This section searches for the thickness of a film with (110) faces at which NaBr (rock salt) has an ionisation energy of 6.037 eV, within 0.010 eV. The runs use PBEsol in VASP. Results are available for 4.2, 8.4, 12.5 and 16.7 Å, and nowhere in between.

A first calculation at 4.2 Å yields 6.198 eV. With the first run at an extreme setting and a result above the target, there is no room to go further out. The search continues with 12.5 Å and obtains 5.976 eV. Since the results at 4.2 Å and 12.5 Å bracket the target, 8.4 Å is tried next and gives 6.040 eV. That result is close enough to 6.037 eV, and the search stops after three runs.

For reference, the runs described above appear in the following table in the sequence in which they were performed.

```
thickness (Å)  ionisation energy (eV)
4.2                             6.198
12.5                            5.976
8.4                             6.040
```